The aim of this series is to determine at which strain along [100] under uniaxial stress the volume per atom of BaSrTi2O6 (Pmm2) reaches 12.432 Å³, within 0.006 Å³. Calculations with vdW-DF-cx in SIESTA are used to answer this. Calculations can be carried out only at the following settings: 0, +0.75, +1.5 and +2.25 %.

The initial run was made at 0 % and produced 12.349 Å³.

Because stretching a crystal usually gives it more volume, a value that is too low indicates which side of the range to pursue. The run at +1.5 % was chosen on that basis and yields 12.431 Å³.

This value agrees with the target of 12.432 Å³ within the tolerance, and the search ends here.